Which of 9 crystals that contain niobium has a longitudinal speed of sound of 5.29 km/s, within 0.10 km/s? The candidates are calculated one by one with PET-MAD-S 1.6 in UPET.

Values of the mean nearest-neighbour distance, known from earlier calculations, are tabulated below for all candidates.

```
candidate            mean nearest-neighbour distance (Å)
NbVN2 (P-6)                                       1.9635
HfNbN2 (P-6m2)                                    2.2274
NbMoN2 (P-31m)                                    2.2009
Zr4HfNbN6 (Cm)                                    2.2522
NbZn2 (cubic Laves)                               2.6478
TaNb2Ge6 (C222)                                   2.6601
TiNbCN (P-6m2)                                    2.0767
Nb2Ru (I4/mmm)                                    2.7769
NbAs (I4_1md)                                     2.6203
```

The choice is guided by earlier results for crystals that contain niobium, in which those with a larger mean nearest-neighbour distance mostly have a lower longitudinal speed of sound. The first candidate is NbMoN2, whose longitudinal speed of sound comes out as 7.89 km/s. With the value too high, Nb2Ru is chosen next for its larger mean nearest-neighbour distance of 2.7769 Å. Its result is 5.36 km/s. The search is complete, since this crystal meets the target, 5.29 km/s.